Volume per atom of BaSrTi2O6 (Fm-3m) as a function of biaxial strain in the (001) plane

Sought: the biaxial strain in the (001) plane that gives BaSrTi2O6 (Fm-3m) a volume per atom of 12.582 Å³ ± 0.009 Å³. Method: rigid-ion Morse. Program: LAMMPS. Calculations are available only at 0, +0.5, +1 and +1.5 %.

Run 1: 0 %, result 12.463 Å³. It is known that stretching a crystal usually gives it more volume. As the value so far is too low, the search continued with +1 %. The result was 12.581 Å³. This is within the tolerance of the target, and the search ends.